The task is to find, among 14 crystals that contain cobalt, a crystal with a net spin moment per atom of 0.479 μB, within 0.070 μB. Candidates are calculated one at a time with r2SCAN+rVV10 in VASP. Prior to these calculations, the structures were relaxed with r2SCAN. The table lists the density of states near the Fermi level of the candidates, as obtained in earlier calculations.

| candidate | structure | DOS within 0.2 eV of the Fermi level (states/eV per atom) |
|---|---|---|
| CoNiPdPt | P2/m | 0.8 |
| Co7Ir3 | P3m1 | 0.9 |
| CoCu3 | Cu3Au type | 0.4 |
| MnFeCo3Ni3 | P-4m2 | 0.6 |
| Al4Co2Pt | Cm | 0.3 |
| Al4CoPtRu2 | Cmmm | 0.3 |
| FeCo2Pd | I4/mmm | 0.7 |
| CoNi2 | CdI2 type | 1.0 |
| Al2CoRh | P4/mmm | 0.3 |
| Co3NiRu | R3m | 1.0 |
| CoRu7 | P-6m2 | 0.8 |
| Co2As | P4/nmm | 0.6 |
| Al4CoPtRh2 | P4/mmm | 0.3 |
| Mn2AlCo4Ge | P4/mmm | 0.4 |

In earlier results for crystals that contain cobalt, the net spin moment per atom is mostly larger when the density of states near the Fermi level is higher. This relation is used to select the next candidate.

For Al4CoPtRh2, the first candidate, the net spin moment per atom comes out as 0.109 μB. Too low. Moving to a higher density of states near the Fermi level, the next candidate is CoCu3 (0.4 states/eV per atom), with a result of 0.432 μB. This crystal therefore meets the criterion, and the search stops after two runs.